Here we have 11 crystals of space group R-3c, and we want the one whose volume per atom is 14.7 Å³, give or take 0.6 Å³. The volume per atom of each candidate gets calculated with PBE in VASP 6.6.1, one after the other. Each candidate comes with a known mean atomic mass:

```
candidate  mean atomic mass (u)
AlH3                       7.50
CuOsB3                    57.24
Re                       186.21
Nb2Cl3                    58.43
P                         30.97
Be3C2                     10.21
Be                         9.01
Mg2O3                     19.32
Sb2As3                    93.66
Be3Br2                    37.37
Ga2Si3                    44.74
```

Because earlier results for crystals of space group R-3c show a higher mean atomic mass mostly paired with a larger volume per atom, the mean atomic mass guides which candidate to try.

We start with CuOsB3, whose volume per atom comes out as 9.9 Å³. This undershoots. The search turns to Sb2As3, whose mean atomic mass is higher at 93.66 u. The result is 27.9 Å³. Drawing a straight line through these two points, the target falls near a mean atomic mass of 66.95 u. Closest among the remaining crystals is Nb2Cl3 (58.43 u), which gives 20.6 Å³. Between 57.24 u and 58.43 u: that's the mean atomic mass the wanted crystal should have, judging by the results and the rule we followed. Unfortunately, none of the untried candidates has a mean atomic mass in that interval, so there's nothing left to pick. Of the three runs we made, the one that got nearest was for CuOsB3, at 9.9 Å³.